Dependence of the work function of MoSi2C3 (Imm2) on thickness of a film with (010) faces

At which thickness of a film with (010) faces does the work function of MoSi2C3 (Imm2) equal 5.253 eV, within 0.008 eV? The question is answered by PBE calculations in CP2K 2026.2. Structural relaxation preceded these calculations and was performed with PBEsol. The setting can take only the values 4.8, 9.6, 14.4 and 19.2 Å, and no others are available for calculation.

The first run, at 14.4 Å, gives 5.234 eV.

The result falls short of the target, but one run does not indicate the direction of change. A second run at 9.6 Å gives 5.254 eV. This satisfies the tolerance. In total the search comprised two runs.